The share of Si replaced by Zr at which the density of SiS2 (CdI2 type) reaches 3.59 g/cm³, within 0.05 g/cm³, was sought by calculations at the r2SCAN+D3(BJ) level with the unnamed code. Only the settings 0, 25, 50, 75 and 100 % can be used for the runs.

Initially, 100 % was used, and 3.78 g/cm³ was obtained.
A value above the target was obtained in the first run, which used a setting at one end of the range. The search is therefore continued on the one remaining side, with 50 %. The result is 3.33 g/cm³.
Drawing a straight line through the last two points yields about 79 % for the target. The next run was therefore performed at 75 %, giving 3.57 g/cm³.
The target of 3.59 g/cm³ is thus met within the tolerance, and the search is ended after three runs.